## The biaxial strain in the (001) plane at which SiGe5 (Imm2) reaches a given mean nearest-neighbour distance

The runs below search for the biaxial strain in the (001) plane that gives SiGe5 (Imm2) a mean nearest-neighbour distance of 2.430 Å, allowing 0.002 Å either way. They were done with Tersoff in LAMMPS 22 Jul 2025. Calculations exist at -0.75, 0, +0.75 and +1.5 %. Settings in between were not run.

The first run, at 0 %, gives 2.418 Å. Because stretching a crystal usually moves its atoms apart, a value that is too low tells us which side to search next. The next setting is +1.5 %, with a result of 2.433 Å.

One of the runs at 0 % and +1.5 % is above the target and the other below, so +0.75 % is tried next. It gives 2.425 Å. No setting meets the tolerance. The target of 2.430 Å lies between the results for +0.75 % and +1.5 %, which are neighbouring settings, but neither result is close enough. The closest is +1.5 %, with 2.433 Å. A straight line between the two results reaches 2.430 Å at about +1.22 %.